For NbAs (I4_1md), the aim is a density of 8.04 g/cm³ within 0.02 g/cm³, reached by varying the biaxial strain in the (100) plane. The runs use SOGGA11 in VASP. Calculations are available only at the settings -2.4, -1.2, 0, +1.2 and +2.4 %.

Starting at 0 %, the calculation returns 7.85 g/cm³. Physical reasoning fixes the next step. The present value is too low, and stretching a crystal usually lowers its density, so the search continues with -2.4 %, giving 8.05 g/cm³. This satisfies the tolerance, which concludes the search. Between the calculated points, the exact target of 8.04 g/cm³ corresponds to roughly -2.28 %.